### Which of the crystals that contain magnesium reaches a target mean nearest-neighbour distance

We search 15 crystals that contain magnesium for one with a mean nearest-neighbour distance of 1.57 Å within 0.06 Å, calculating the mean nearest-neighbour distance with r2SCAN+rVV10 in the unnamed plane-wave code for one candidate at a time. Each candidate's mean atomic mass, known in advance, appears in the table below.

| candidate | mean atomic mass (u) |
|---|---|
| MgZrO3 (Imma) | 33 |
| Mg2CdS3 (Cc) | 43 |
| Mg3Zn2O5 (R-3m) | 28 |
| Mg2Zn3CdSe3S3 (P31m) | 58 |
| Mg3Cd (Cu3Au type) | 46 |
| Mg6TeSeO12 (R-3) | 27 |
| MgC2 (rutile) | 16 |
| MgSn5O6 (Pmm2) | 59 |
| BaMg2As2 (P-3m1) | 67 |
| Mg2Bi2Te5 (P-3m1) | 123 |
| CaMgCl4 (C2/m) | 34 |
| MgSiAs2 (I-42d) | 51 |
| MgSnSe2 (P-6m2) | 75 |
| Mg2NiO3 (Immm) | 26 |
| Mg3BeC8 (Immm) | 15 |

Among crystals that contain magnesium, a higher mean atomic mass mostly goes with a larger mean nearest-neighbour distance in earlier results. We use this trend to choose the next candidate.

We start with Mg3Cd, whose mean nearest-neighbour distance comes out at 3.11 Å. This is too high, so we turn to a crystal with a lower mean atomic mass: Mg3BeC8, with 15 u, gives 1.52 Å. This crystal is the one sought, and the search ends.